# Selection of a crystal by effective electron mass from crystals that contain cadmium

An effective electron mass of 0.40 mₑ, to within 0.02 mₑ, is the aim of a search among 15 crystals that contain cadmium. Candidates are calculated one at a time with PBE+D3(BJ) in GPAW. Structures relaxed previously with PBE were used for these calculations.

Values of the minimum direct gap, obtained in earlier calculations, are given for each candidate in the following table.

| candidate | structure | minimum direct gap (eV) |
|---|---|---|
| Lu2CdS4 | spinel | 1.1 |
| MgZnCdSe3 | P3m1 | 1.0 |
| CdP2 | Pna2_1 | 1.7 |
| LiCdPO4 | I-4 | 3.8 |
| Zn2CdHgS4 | P3m1 | 0.7 |
| MgZn2CdSe4 | P-42m | 1.2 |
| ZnAl4CdO8 | F-43m | 3.1 |
| MgZnCdS3 | P3m1 | 1.7 |
| Cd2SeSO8 | Amm2 | 2.3 |
| MgZnCdTe3 | P3m1 | 1.0 |
| Cd6TeSe2S3 | P31m | 0.5 |
| Zn2CdHgTe4 | Cm | 0.3 |
| CdSb2 | Pna2_1 | 0.6 |
| Cd3HgS4 | P3m1 | 0.6 |
| Li4CdP2 | R-3m | 1.4 |

Earlier results for crystals that contain cadmium show that a larger minimum direct gap mostly goes with a larger effective electron mass. This is used to guide the choice.

The search starts with MgZnCdSe3, giving 0.11 mₑ.

Too low a value is obtained, so the search moves to a larger minimum direct gap. For Cd2SeSO8, with 2.3 eV, the result is 0.41 mₑ.

The crystal sought is thus found after two runs.